## Finding the share of Sb replaced by As at which Al8In2Sb5P5 (Cm) has a desired Debye temperature

Calculations with MACE-MPA-0 in MACE were used to locate the share of Sb replaced by As at which the Debye temperature of Al8In2Sb5P5 (Cm) came to 374.0 K, within 3.0 K. Only the settings 20, 60, 80 and 100 % were available for the calculations.

The starting point was 80 %, with a result of 360.6 K.

The first value was too low. To find the direction of change, a run at 20 % was added, yielding 316.3 K.

Drawing a straight line through the last two points gave an estimate of about 98 %. The nearest available setting was 100 %, which gave 376.0 K.

This met the target of 374.0 K within the tolerance, completing the search after three runs.